**A screen of films with (11-20) faces by electron affinity**

Our aim was to find a candidate among 12 films with (11-20) faces with an electron affinity within 0.06 eV of 3.18 eV. The calculations were done one crystal at a time in VASP with PBEsol. The geometries were relaxed first, using PBE, and then kept fixed for these calculations.

The table below lists the band gap of each candidate, taken from earlier calculations.

| candidate | crystal structure | film | band gap (eV) |
|---|---|---|---|
| BN(11-20) | wurtzite | 12.8 Å | 4.0 |
| SiGeSn2(11-20) | P3m1 | 4.3 Å, H-capped | 2.1 |
| Zn3TeSeS(11-20) | P3m1 | 6.1 Å | 1.9 |
| InAlSb2(11-20) | P3m1 | 4.5 Å | 1.5 |
| In2BSb2P(11-20) | P3m1 | 8.4 Å | 0.3 |
| AlN(11-20) | wurtzite | 11.0 Å | 2.9 |
| Sc2SeC(11-20) | R-3m | 7.0 Å | 0.7 |
| ScAlN2(11-20) | P3m1 | 8.4 Å | 2.1 |
| AlInS3(11-20) | R3c | 9.5 Å | 1.3 |
| Al2PN(11-20) | P3m1 | 8.7 Å | 1.1 |
| CaTiTeO2(11-20) | P3m1 | 7.3 Å | 0.8 |
| Li2Ga2Se3S(11-20) | – | 8 Å, S at the surface | 1.4 |

To pick candidates, we used a trend from earlier results for films with (11-20) faces. There, a larger band gap mostly comes with a smaller electron affinity. First we calculated CaTiTeO2(11-20): 3.38 eV. Since this is too high, the next candidate should have a larger band gap. We chose Al2PN(11-20) (1.1 eV) and got 4.03 eV. For Al2PN(11-20), the result moved away from the target, against the rule of thumb, so the band gap is not all that counts. We carried on with the search. Since the result exceeds the target, we turn to a larger band gap and take SiGeSn2(11-20), with 2.1 eV, which gives 3.18 eV. That is close enough, so this is the one.